### Which of the point defects in crystals that contain yttrium has the wanted defect formation energy

The question here is which of 12 point defects in crystals that contain yttrium has a defect formation energy of 9.1 eV, within 0.3 eV. The defect formation energy is calculated with PBEsol in Quantum ESPRESSO, one candidate at a time.

We already have the outward shift of the neighbours of every candidate from earlier calculations. These values are:

| candidate | crystal structure | defect | mean outward shift of neighbours (Å) |
|---|---|---|---|
| Y2Mn2O7 | Fd-3m | O vacancy (next to 4 Y), cell of 43 atoms | 0.02 |
| Y2InN3 | I4/mmm | Y-on-In antisite, cell of 30 atoms | 0.00 |
| Y2Sc3N5 | C2/m | Y-on-Sc antisite (site 2 of 2), cell of 30 atoms | 0.07 |
| YSc2InN4 | P2/m | In-on-Y antisite, cell of 32 atoms | -0.01 |
| YAuO2 | P6_3/mmc | Y vacancy, cell of 31 atoms | 0.25 |
| YScAl2N4 | P2/m | Al-on-Sc antisite, cell of 32 atoms | -0.07 |
| LaYNb2O8 | C2 | La-on-Nb antisite (site 2 of 2), cell of 24 atoms | 0.39 |
| YSc2N3 | Pmmm | Y-on-Sc antisite (site 2 of 3), cell of 24 atoms | 0.06 |
| YScIn2N4 | P4/mmm | N vacancy (next to 2 In and 4 Y), cell of 31 atoms | 0.00 |
| YNbMo4 | F-43m | Mo vacancy, cell of 23 atoms | -0.06 |
| YAl2N3 | Cmc2_1 | N vacancy (5-fold site), cell of 35 atoms | 0.04 |
| LaY3N4 | Cmmm | La vacancy, cell of 31 atoms | 0.16 |

We rely on a trend seen in earlier results for point defects in crystals that contain yttrium. Those with a larger outward shift of the neighbours mostly have a higher defect formation energy.

We start with the Mo vacancy in YNbMo4. Its defect formation energy is 3.1 eV. Too low. Moving to a larger outward shift of the neighbours, the search takes the La vacancy in LaY3N4, at 0.16 Å, which returns 7.5 eV. A linear estimate from the last two results points to an outward shift of the neighbours of about 0.24 Å. The closest candidate left is the Y vacancy in YAuO2, at 0.25 Å. It gives 11.9 eV. The search ends here without a match. Judging by the results so far and the rule that guided the search, the crystal we are looking for should have an outward shift of the neighbours between 0.16 Å and 0.25 Å, but none of the candidates not yet computed falls in that range. The closest result came from the La vacancy in LaY3N4, at 7.5 eV.